Screening crystals that contain cobalt by their density

Our question is which of 12 crystals that contain cobalt has a density equal to 8.4 g/cm³, within a tolerance of 0.2 g/cm³. We answer it by calculating one candidate at a time, with PBE in VASP. For every candidate the mean atomic mass is already known, as listed in the following table.

| candidate | mean atomic mass (u) |
|---|---|
| SrCo2CO (Fmmm) | 47 |
| InCo2Sb (P-6m2) | 89 |
| Na2CoSnO4 (C2/m) | 36 |
| BaCo2SbAsO8 (R3) | 45 |
| VCo4Mo3Si4 (P-43m) | 57 |
| MgCo6P4 (P-6m2) | 46 |
| CoNiRuGe6 (C2/m) | 73 |
| MnFe5Co4 (P4/mmm) | 57 |
| CoPd3Si2Ge2 (Pm) | 72 |
| CoPtSi2 (Pmc2_1) | 78 |
| CoAg2Sn (Pm) | 98 |
| Al3CoNiCu (P3m1) | 44 |

Earlier results for crystals that contain cobalt show that those with a higher mean atomic mass mostly have a higher density. We use this trend to guide our choice.

Our starting candidate is CoAg2Sn, whose density is found to be 9.4 g/cm³.

This is too high, so we next choose a crystal with a lower mean atomic mass: InCo2Sb, whose mean atomic mass is 89 u. It gives 8.4 g/cm³.

Since the value lies within the tolerance, this is the crystal we set out to find. In total the search required two runs.